# Searching crystals that contain carbon for a given effective hole mass

Here's the question. We have 11 crystals that contain carbon. Which one has an effective hole mass of 0.165 mₑ, within 0.020 mₑ? We calculate the effective hole mass with MS2 in GPAW, one candidate at a time.

We already know the minimum direct gap of each candidate from earlier calculations. Here they are.

| candidate | structure | minimum direct gap (eV) |
|---|---|---|
| GeC | P6_3mc | 3.512 |
| SiC | zinc blende | 4.878 |
| SiC | wurtzite | 4.392 |
| In4SeC2S | I-4 | 0.628 |
| SnC | P6_3mc | 0.848 |
| Ga4SeC2S | I-4 | 1.667 |
| NaCNO | R3m | 4.993 |
| SnC | zinc blende | 0.789 |
| Ga2CS | R3m | 1.397 |
| Al4SeC2S | I-4 | 1.771 |
| LiGaC | P6_3/mmc | 1.681 |

In crystals that contain carbon, earlier results link the two. A larger minimum direct gap mostly means a larger effective hole mass. We let that steer the choice.

For NaCNO, the effective hole mass is 2.412 mₑ. That's our starting point. That's above the target. We go for a smaller minimum direct gap: In4SeC2S, with 0.628 eV. Result: 0.153 mₑ. This crystal fits. The search ends here.